## Mean nearest-neighbour distance of Mg8SeS7 (P3m1) as a function of strain along [0001] under uniaxial stress

The target is a mean nearest-neighbour distance of 2.4524 Å ± 0.0006 Å for Mg8SeS7 (P3m1). The required strain along [0001] under uniaxial stress is found from PBEsol runs in VASP 6.6.1. Calculations are available only at -1, -0.5, 0, +0.5 and +1 %.

The first run, at −1 %, gives 2.4461 Å.
Because stretching a crystal usually moves its atoms apart, a value that is too low points to 0 %. It gives 2.4524 Å.
The result lies within tolerance, so the search stops after two runs.